At which pressure does the volume per atom of ZrNbPb2O6 (P4/mmm) come to 12.57 Å³, within 0.06 Å³? Calculations with PET-MAD-S 1.6, run in UPET, are used to find out. The settings open to calculation are limited to 0, 5, 10 and 20 GPa.

The first run, at 0 GPa, gives 13.81 Å³. At this stage the result is too high. It is known that pressure lowers the volume per atom, so the search moved to 10 GPa, which gave 13.12 Å³. A linear estimate from the last two runs puts the target at roughly 18.0 GPa. The closest setting available is 20 GPa, and it gives 12.59 Å³. The result is within the tolerance, and no further runs are needed.

Each calculation mentioned above appears in the following table, ordered as it was run.

<table>
<tr><th>pressure (GPa)</th><th>volume per atom (Å³)</th></tr>
<tr><td>0</td><td>13.81</td></tr>
<tr><td>10</td><td>13.12</td></tr>
<tr><td>20</td><td>12.59</td></tr>
</table>